In this example we search 10 crystals that contain tungsten for an effective electron mass of 0.934 mₑ, allowing 0.090 mₑ, and we calculate the effective electron mass of one candidate at a time with mBJ in VASP. The starting point for these calculations was a set of structures already relaxed with r2SCAN.

Before starting, we list the minimum direct gap of each candidate, which is known from earlier calculations.

| candidate | structure | minimum direct gap (eV) |
|---|---|---|
| WSnO5 | C2 | 3.48 |
| WO3 | Cmcm | 2.52 |
| WPb3O6 | Fm-3m | 1.31 |
| Ba3WO6 | Fm-3m | 3.80 |
| Sr3WO6 | Fm-3m | 4.01 |
| CaWSe4 | I4_1/a | 0.86 |
| CaWS4 | I4_1/a | 1.42 |
| MgCdWGeO6 | R3 | 2.23 |
| SrWO4 | I4_1/a | 5.50 |
| MgWO4 | P2/c | 4.29 |

Among crystals that contain tungsten, a larger minimum direct gap has mostly gone together with a larger effective electron mass in earlier results. We use this trend to decide which candidate to try next.

1. The first candidate is MgCdWGeO6, and the calculation gives an effective electron mass of 1.877 mₑ.
2. As the last result is too high, we pick CaWSe4, whose minimum direct gap of 0.86 eV is smaller, and find 0.911 mₑ.

Since this is within the tolerance of the target, this crystal is the one we were looking for.